I wanted to know at which strain along [11-20] under uniaxial stress the effective hole mass of ScZnInO4 (R3m) reaches 1.81 mₑ, within 0.01 mₑ. I answered this with calculations using PBEsol in CP2K. All calculations start from structures that I relaxed earlier with LDA. Calculations are possible at -2, -1, 0, +1 and +2 % only, and at no other setting.

A first calculation at -2 % gives 1.71 mₑ.

The first run was at an extreme setting and gave a value that was too low. Only settings on one side of it remain, so I continued with -1 %, which gives 1.76 mₑ.

Drawing a straight line through the last two points puts the target at about 0.0 %. At 0 %, the closest available setting, the result is 1.81 mₑ.

With this result the search is finished, after three runs in total.